At what biaxial strain in the (110) plane does the maximum atomic spin moment of HfCoSi (half-Heusler) reach 0.286 μB, within 0.008 μB? Calculations with LDA in SIESTA are used to answer this. The crystal structures were relaxed beforehand with PBEsol. Calculations are available only at -2.25, -1.5, -0.75 and 0 %.

We start at 0 %, which gives 0.307 μB.
With the extreme setting already giving too high a value, only settings in one direction are left to test. Next is −0.75 %, with a result of 0.287 μB.
With this result inside the tolerance, the search is complete after two runs.